The aim is to find the biaxial strain in the (001) plane at which Si2SnO6 (C222) has a volume per atom of 17.161 Å³, within 0.020 Å³. The runs were made with rigid-ion Morse in LAMMPS 22 Jul 2025. For this question the available settings are 0, +1.5, +3 and +4.5 %. No other values can be computed.

Starting at 0 %, the calculation gives 16.809 Å³.

It is known that stretching a crystal usually gives it more volume. As the value obtained so far is too low, the search moves to +1.5 %, and the result there is 16.958 Å³.

A linear estimate from the last two results places the target near +3.5 %, so the next run is at +3 %, the closest setting. It gives 17.078 Å³.

Drawing a straight line through the two latest points puts the target at roughly +4.0 %. At +4.5 %, the nearest available setting, the result is 17.165 Å³.

This is close enough to the target to fall within the tolerance, and the search finishes with four runs.

The following table records each of these runs in sequence, from the first to the last.

| strain (%) | volume per atom (Å³) |
|---|---|
| 0 | 16.809 |
| 1.5 | 16.958 |
| 3 | 17.078 |
| 4.5 | 17.165 |